Search over biaxial strain in the (001) plane for the target in-plane stress of Si2GeSnO8 (P1)

The goal is the biaxial strain in the (001) plane that brings the in-plane stress of Si2GeSnO8 (P1) to -0.5 GPa, with a tolerance of 0.1 GPa. The runs use PW91 in SIESTA. We can run calculations only at -2.4, -1.2, +1.2 and +2.4 %.

Starting at -2.4 %, the calculation gives -0.8 GPa. Because more stretching needs more tensile stress, a result that is too low points to +1.2 % as the next setting. That run gives 0.4 GPa.

A straight line through the last two runs reaches the target at about -1.5 %. The nearest available setting is -1.2 %, which gives -0.4 GPa. This value falls within the tolerance, and the search concludes.